Screening crystals of four elements by bulk modulus

The task: find one of 14 crystals of four elements whose bulk modulus is 36.52 GPa, within 8.00 GPa. We calculate candidates one by one with PET-OMAD-S in UPET. We already know the mean nearest-neighbour distance of every candidate from earlier calculations. Here they are.

| candidate | structure | mean nearest-neighbour distance (Å) |
|---|---|---|
| ZrTi2VSi4 | Pmmm | 2.5804 |
| Cd2Hg2Te3Se | R3m | 2.7483 |
| Zr2HfSi3N8 | P1 | 1.8083 |
| Zr3HfC3N | R3m | 2.2960 |
| TiTaNbRu3 | Pmm2 | 2.6635 |
| VW2MoSi8 | P-1 | 2.5587 |
| Na2In2SeS3 | Cm | 2.7050 |
| AgSbSeS | R3m | 2.7346 |
| ScAlInN3 | C2/c | 2.1305 |
| HfMoPC | P3m1 | 2.3046 |
| Ba3Zr2Te3S4 | I4mm | 2.7560 |
| Cd2AgCCl | Imma | 2.4080 |
| TaNbVC3 | I4mm | 2.1166 |
| InBPN | R3m | 1.8080 |

We draw on earlier results for crystals of four elements. In these, a larger mean nearest-neighbour distance mostly means a lower bulk modulus. That steers the choice.

Candidate one is HfMoPC. The calculation gives 211.75 GPa.

This is too high. So we pick a crystal with a larger mean nearest-neighbour distance: Ba3Zr2Te3S4, with 2.7560 Å. It gives 37.88 GPa.

This crystal fits the target of 36.52 GPa. We end the search here.